**Screening of gallium-doped crystals for a target substitution energy**

Calculations with PBEsol in the unnamed plane-wave code are made, candidate by candidate, to find which of 10 gallium-doped crystals reaches a substitution energy of 1.4 eV within 0.1 eV.

For each candidate, the change in volume per atom has been obtained in earlier calculations. The values are as follows.

```json
[
  {"candidate": "HfCoNiSi2", "crystal structure": "I-4m2", "defect": "Ga-doped, cell of 25 atoms", "change in volume (%)": 0.673},
  {"candidate": "Si3GeO8", "crystal structure": "C2", "defect": "Ga-doped, cell of 48 atoms", "change in volume (%)": 1.198},
  {"candidate": "WMo2Si6", "crystal structure": "C222", "defect": "Ga-doped, cell of 36 atoms", "change in volume (%)": 0.474},
  {"candidate": "SiGe2Pb", "crystal structure": "P-4m2", "defect": "Ga-doped, cell of 32 atoms", "change in volume (%)": 0.473},
  {"candidate": "SrTiGeO5", "crystal structure": "P2_1/c", "defect": "Ga-doped, cell of 32 atoms", "change in volume (%)": 1.131},
  {"candidate": "InAgSe2", "crystal structure": "I-42d", "defect": "Ga-doped, cell of 40 atoms", "change in volume (%)": -1.105},
  {"candidate": "Zn7TeSe2S4", "crystal structure": "R3m", "defect": "Ga-doped, cell of 42 atoms", "change in volume (%)": 1.087},
  {"candidate": "IrO2", "crystal structure": "Pa-3", "defect": "Ga-doped, cell of 24 atoms", "change in volume (%)": -0.434},
  {"candidate": "Fe2Si", "crystal structure": "I4/mmm", "defect": "Ga-doped, cell of 27 atoms", "change in volume (%)": 0.836},
  {"candidate": "HfSn3SeS7", "crystal structure": "R3m", "defect": "Ga-doped, cell of 48 atoms", "change in volume (%)": -1.228}
]
```

The choice is guided by earlier results for gallium-doped crystals, in which a larger change in volume per atom mostly came with a higher substitution energy. The substitution energy of Ga-doped Fe2Si, taken first, comes out as 1.0 eV. A larger change in volume per atom is sought because the last value is too low. The candidate Ga-doped Zn7TeSe2S4 (1.087 %) is taken and gives 1.4 eV. The target of 1.4 eV is met, so this is the crystal that was looked for.